## The volume per atom of NbWSeS3 (P3m1) as a function of the biaxial strain in the (0001) plane

The question here is at which biaxial strain in the (0001) plane the volume per atom of NbWSeS3 (P3m1) comes to 18.405 Å³, to within 0.060 Å³. Calculations with PBE+D3(BJ) in GPAW 26.7.0 are used to find it. Calculations can be run only at the settings -2, -1, 0, +1 and +2 %.

The first run, at -1 %, gives 18.271 Å³.

We know that stretching a crystal usually gives it more volume. With the current value too low, this points to 0 % as the next setting, and the run there gives 18.586 Å³. At this point the search stops. The results for -1 % and 0 %, two adjacent settings, enclose the target of 18.405 Å³, but neither is within the tolerance, and no setting lies between them. Of the two, -1 % comes closest with 18.271 Å³. Interpolating linearly, one would expect the target near -0.6 %.